**Selecting among films that contain rubidium by ionisation energy**

Which of 8 films that contain rubidium has an ionisation energy of 3.7 eV, within 0.1 eV? The ionisation energy is calculated with r2SCAN in GPAW, one candidate at a time. Before these calculations, all structures were relaxed with a different method, PBE.

Previous calculations supply the band gap for all candidates. They are collected in the following table.

```
candidate,crystal structure,film,band gap (eV)
RbAlF4(100),P4/mbm,10.4 Å,6.9
CsRbS(111),–,"9 Å, Cs at the surface",2.0
Rb2S(111),–,"9 Å, Rb at the surface",2.2
Rb5H4Cl(001),I4/mmm,9.3 Å,3.1
Rb3Bi(0001),P6_3/mmc,17.4 Å,0.3
RbKH2(11-20),R-3m,8.3 Å,2.9
RbKS(111),–,"9 Å, K at the surface",2.3
RbNaS(111),–,"9 Å, Na at the surface",2.1
```

For films that contain rubidium, earlier results link band gap and ionisation energy: where the band gap is larger, the ionisation energy is mostly higher. This trend guides the choice. The first candidate is CsRbS(111), with an ionisation energy of 2.5 eV. This is too low, so the next candidate has a larger band gap: Rb5H4Cl(001), at 3.1 eV. It gives 3.7 eV. This is the crystal sought. It was found after two runs.